Goal: the strain along [010] under uniaxial stress that brings the volume per atom of MgZnHgTe3 (Imm2) to 32.100 Å³, within 0.020 Å³. Each run is a calculation with PBEsol in VASP 6.6.1. For reference, the settings that can be run are -2, -1, 0, +1 and +2 %. Values in between cannot be computed directly.

At 0 % the result is 31.889 Å³.

So far the result is too low. It is known that stretching a crystal usually gives it more volume. That points to +2 % as the next setting, and it gives 32.092 Å³. The target of 32.100 Å³ is now met within the tolerance, so the search ends after two runs.